To find the biaxial strain in the (001) plane that gives AlGa2InPN3 (Pm) a volume per atom of 14.253 Å³ (within 0.020 Å³), I ran SevenNet 0.13.0 with SevenNet-0 at several settings. We can only run it at -3, -2, -1 and 0 %.

I began with a run at 0 %. It came out at 14.573 Å³.

We are too high at this point. It is known that stretching a crystal usually gives it more volume. That points to -1 %, which gives 14.412 Å³.

A straight line through the two latest results hits the target near -2.0 %. The nearest setting is -2 %, and there the result was 14.254 Å³.

This lies within the tolerance of the target. The search took three runs.